At which biaxial strain in the (0001) plane does the volume per atom of CsGeBr3 (R3m) come to 39.1 Å³, within 0.1 Å³? Calculations with PBE, performed in Quantum ESPRESSO, are used to answer this. Only the following settings can be evaluated: -1, 0, +1 and +2 %.

The search begins at 0 %, which gives 38.8 Å³. At this stage the result is too low. It is known that stretching a crystal usually gives it more volume. The search therefore moves to +1 %, where the value is 39.1 Å³. This is within the tolerance of the target, and the search ends.